**YAlO3 (R-3c): determination of the shear strain between [0001] and [1-100] required for a specified band gap**

The task is to find the shear strain between [0001] and [1-100] at which the band gap of YAlO3 (R-3c) reaches 4.845 eV, to within 0.010 eV. Calculations with PBE in CP2K 2026.2 are used to answer it. Runs are limited to 0, +1.12, +2.25 and +3.38 %, and no intermediate settings are available.

Starting at +2.25 %, the value obtained is 4.934 eV. That is too high. To establish the direction, a second run at +3.38 % was made, giving 4.840 eV. That lies within tolerance, and no further runs are needed.